Calculations with HSE06 in VASP were used to find the biaxial strain in the (001) plane that brought the band gap of CaF2 (fluorite) to 9.54 eV, within 0.01 eV. Structures used here came from an earlier relaxation with PBEsol. We could run the calculations at -3, -2, -1 and 0 %, and at no other settings.

Started at 0 %. Result: 9.49 eV. The result of the first run, made at an end of the range of settings, was too low. That left only the settings on one side. -2 % was tried next and gave 9.58 eV.

The last two results, joined by a straight line, put the target near -1.1 %. The next run was at -1 %, the closest available, and gave 9.54 eV. That met the target within the tolerance. The search was closed after three runs.

Runs, in the order made:

| strain (%) | band gap (eV) |
|---|---|
| 0 | 9.49 |
| -2 | 9.58 |
| -1 | 9.54 |